The question here is which of 10 crystals that contain hydrogen has an effective electron mass of 1.372 mₑ, within 0.100 mₑ. The effective electron mass is calculated with LDA in VASP, one candidate at a time. The geometries used here come from an earlier relaxation with HSE06+D3. The following table gives the minimum direct gap of the candidates, as found in earlier calculations.

```
candidate        minimum direct gap (eV)
H15C14SO (P-1)                      0.86
TeH4CN2 (Pnma)                      2.67
H4CSN2 (Pnma)                       3.29
H5C5N3O (P-1)                       2.17
PH2C8OF3 (P-1)                      1.68
H4C8N (P-1)                         1.57
CdH6C2 (P2_1/c)                     3.74
H11C16N3 (P-1)                      1.87
PH2SeC8F3 (P-1)                     1.62
TeH5C5N3 (P-1)                      1.16
```

Since earlier results for crystals that contain hydrogen show that a larger minimum direct gap mostly goes with a smaller effective electron mass, this trend serves as a guide in the search.

1. For H11C16N3, the first candidate, the result is 5.719 mₑ.
2. The value lies above the target, so the next candidate should have a larger minimum direct gap. We choose CdH6C2 (3.74 eV) and obtain 0.902 mₑ.
3. Following a straight line through the previous two results leads to a minimum direct gap of about 3.56 eV, so the next candidate is H4CSN2, at 3.29 eV. It gives 1.373 mₑ.

The result agrees with 1.372 mₑ within the tolerance, so this is the crystal that was sought.